Crystals that contain calcium screened for a target formation energy

The aim is to identify, among 13 crystals that contain calcium, one with a formation energy of −1.52 eV/atom (within 0.09 eV/atom), calculating candidates one after another with SevenNet-l3i5 in SevenNet.

Listed below is the volume per atom for each candidate, as known from earlier calculations.

| candidate | structure | volume per atom (Å³) |
|---|---|---|
| SrCa2N2 | P-3m1 | 18.9 |
| Ca3Hg2 | P4/mbm | 30.9 |
| Ca4TaPS8 | C2/m | 22.5 |
| Ca2ZrSnO6 | Pm | 14.3 |
| Ca3NbAlO7 | I4mm | 12.7 |
| Cs2CaHgF6 | Fm-3m | 19.9 |
| SrCaTiRuO6 | Pmmm | 12.1 |
| SrCaC2O6 | Pmc2_1 | 12.8 |
| CaCo2Ge2 | I4/mmm | 16.3 |
| Ca2BrN | R-3m | 20.8 |
| BaSrCa2Nb4O12 | I4mm | 13.8 |
| Ca2ZrTiO6 | I4/m | 12.5 |
| BaCaRuBO6 | F-43m | 11.0 |

Since, for crystals that contain calcium, a larger volume per atom has mostly been found together with a higher formation energy, this trend served as a guide for the choice.

First in line is Cs2CaHgF6, yielding −2.76 eV/atom. Below target. Next is Ca3Hg2, chosen for its larger volume per atom (30.9 Å³), with the result −0.47 eV/atom. Too high. A crystal with a smaller volume per atom is chosen, Ca4TaPS8 (22.5 Å³), and gives −1.26 eV/atom. As the value is above the target, Ca2BrN is chosen next for its smaller volume per atom of 20.8 Å³, and it gives −1.47 eV/atom. This crystal is therefore the one sought, and the search ends here.